To find at which strain along [0001] under uniaxial stress the uniaxial stress of Sn4TeSe4S3 (P3m1) comes to -0.96 GPa, within 0.08 GPa, we ran calculations with r2SCAN+D3(BJ) in VASP 6.6.1. The available settings are limited to -3, -1.5, +1.5 and +3 %, and no runs are possible between or beyond them.

The search begins at +1.5 %. The result is 0.38 GPa.

With the result too high, the choice of the next setting follows from the fact that more stretching needs more tensile stress. Running -3 % gives -0.98 GPa. With this result inside the tolerance, the search for -0.96 GPa is complete after two runs.